Identification of a crystal with a specified band gap among crystals that contain nitrogen

Among 9 crystals that contain nitrogen, a crystal with a band gap of 3.8 eV (tolerance 0.1 eV) was sought. Each candidate was calculated in turn with HSE06@PBE in GPAW 26.7.0. All calculations used structures previously relaxed at the r2SCAN+rVV10 level. The table below gives the known mean atomic mass for every candidate.

```
candidate,structure,mean atomic mass (u)
InB2N3,Cmcm,30
GaBN2,Aem2,27
AlB3N4,Imm2,14
BN,zinc blende,12
AlBN2,P-6m2,16
BN,R3m,12
BN,Fmm2,12
AlN,P-6m2,20
AlB2N3,Cm,15
```

Earlier results for crystals that contain nitrogen showed that those with a higher mean atomic mass mostly had a smaller band gap. This trend was used to choose the next candidate.

1. The first candidate was BN (zinc blende), with a band gap of 5.9 eV.
2. The value was above the target. GaBN2 followed, with a higher mean atomic mass of 27 u, and yielded 3.9 eV.

This crystal fulfilled the target, 3.8 eV, and the search ended after two runs.